At which biaxial strain in the (110) plane does BaCaTi2O6 (Fm-3m) have a maximum zone-centre phonon frequency without LO shift of 782.13 cm⁻¹, within 2.00 cm⁻¹? Calculations with PET-OMAD-S in UPET provide the answer. It is worth keeping in mind that the runs are limited to a fixed set of settings, namely 0, +1, +2 and +3 %.

We start at +3 % and obtain 754.26 cm⁻¹.

Since the first run, made at the end of the range, gave a value that was too low, every setting that could raise it lies on the same side. We take +1 % next and find 783.02 cm⁻¹. Since this lies within the tolerance, no further runs are needed. In total the search took two runs.